For GaSb (zinc blende), the share of Ga replaced by Al is varied until the entropy at 298 K lies within 0.3 J/(K·mol of atoms) of 33.2 J/(K·mol of atoms). The entropy at 298 K at each setting is calculated with PBEsol in VASP 6.6.1. Runs are available only at 0, 25, 50, 75 and 100 %.

At 50 %, the starting point, the result is 36.0 J/(K·mol of atoms).

This is too high, and one run does not show which way to go, so a second run is made at 25 %. It gives 37.3 J/(K·mol of atoms).

Since the value moved away from the target, 100 % on the other side comes next and yields 33.3 J/(K·mol of atoms).

This meets the target of 33.2 J/(K·mol of atoms) within the allowed deviation. No further runs are needed.